There are 11 crystals of space group R3m to choose from. We look for one with a transverse speed of sound of 1.29 km/s, within 0.08 km/s, calculating one candidate at a time with PET-OMat-S+D3(BJ) in UPET 0.3.1. The volume per atom of each candidate has been calculated before. The table that follows reports these results.

```
candidate    volume per atom (Å³)
YScIn2N4                    12.74
BiSb7Te12                   32.20
Cd2TeSe                     31.64
Ga3In2N5                    13.18
MgCdSe2                     27.27
InBSbP                      21.58
Al3In2AsP4                  22.75
MgZn2Cd2Te5                 31.71
Zn3HgSeS3                   21.72
Zn2TeSe                     25.42
Hg2TeSe                     32.35
```

Among crystals of space group R3m, a larger volume per atom has in earlier results mostly gone together with a lower transverse speed of sound. The search draws on this tendency.

1. For BiSb7Te12, the first candidate, the calculation yields 1.52 km/s.
2. The value lies above the target. A larger volume per atom is called for, and Hg2TeSe, at 32.35 Å³, gives 1.30 km/s.

The result falls within the tolerance around the target. This crystal is therefore the one looked for, found after two runs.